# The volume per atom of crystals that contain scandium: a search for a target value

Calculations with PBEsol in VASP are used to search 11 crystals that contain scandium. The target is a volume per atom of 9.409 Å³, with a tolerance of 0.300 Å³. One candidate is calculated at a time.

For every candidate, the mean atomic mass is already known. The table lists it.

| candidate | structure | mean atomic mass (u) |
|---|---|---|
| ScZr2TlO6 | Amm2 | 52.78 |
| Y3Sc2B3N8 | Pm | 31.32 |
| Sc5Al2InN8 | I-4m2 | 31.60 |
| ScInGeO | R-3m | 62.10 |
| KScNb2O6 | P4/mmm | 36.59 |
| LuSc2InN4 | P2/m | 54.47 |
| Sc2Ga3InN6 | Pm | 41.50 |
| ScAl4InN6 | P3m1 | 29.31 |
| ScAl2GaO6 | Imm2 | 26.46 |
| ScTi6Nb | P-6m2 | 53.13 |
| ScTaGe2O6 | Pmm2 | 46.72 |

Earlier results suggest a rule that holds for crystals that contain scandium. Where the mean atomic mass is higher, the volume per atom is mostly larger as well. We follow this rule in choosing candidates. The search starts with Sc2Ga3InN6, which gives 10.565 Å³. The result lies above the target. We therefore turn to a crystal with a lower mean atomic mass: KScNb2O6, at 36.59 u. Its value is 12.747 Å³. The result for KScNb2O6 moved away from the target, against the rule of thumb. The mean atomic mass is not all that counts. The search continues. Since the result exceeds the target, the next candidate has a lower mean atomic mass. This is ScAl2GaO6 (26.46 u), which gives 9.344 Å³. This crystal meets the requirement, and the search ends.